Goal: find the biaxial strain in the (001) plane at which the mean nearest-neighbour distance of CdHgSeS (Pmm2) equals 2.572 Å to within 0.001 Å. Method: vdW-DF-cx calculations in SIESTA. Runs can be done at 0, +1.2, +2.4 and +3.6 %, and at no other setting.

We start at 0 %. The result is 2.564 Å.
At this point the result is too low. It is known that stretching a crystal usually moves its atoms apart. Applying this, the next setting is +1.2 %, and the run gives 2.568 Å.
A straight line through the last two runs reaches the target at about +2.4 %. The nearest available setting is +2.4 %, and it gives 2.572 Å.
This is within the tolerance, so the search ends.